I search 12 crystals of the NiAs type for a basal-plane Drude plasma energy of 2.9 eV ± 0.2 eV, calculating one candidate after another with PBE in VASP 6.6.1.

Earlier calculations give the Fermi velocity of each candidate:

```
candidate  mean Fermi velocity (×10⁵ m/s)
AlCo                                 3.47
CoIr                                 3.13
AuSn                                11.31
VAs                                  2.06
LiAu                                 7.85
AuHg                                11.50
NbCu                                 2.63
NiBi                                 5.86
CuRh                                 2.83
PtPb                                 7.50
CoAs                                 4.49
PdSb                                 7.59
```

Earlier results for crystals of the NiAs type show that those with a higher Fermi velocity mostly have a higher basal-plane Drude plasma energy. I use this to guide the choice.

First, PtPb: 6.9 eV. Above the target, so the next candidate should have a lower Fermi velocity. VAs, at 2.06 ×10⁵ m/s, gives 2.6 eV. A straight line through the last two results puts the target at a Fermi velocity of about 2.44 ×10⁵ m/s. Of those left, NbCu comes nearest (2.63 ×10⁵ m/s), and it gives 2.9 eV. NbCu meets the target with 2.9 eV, after three runs.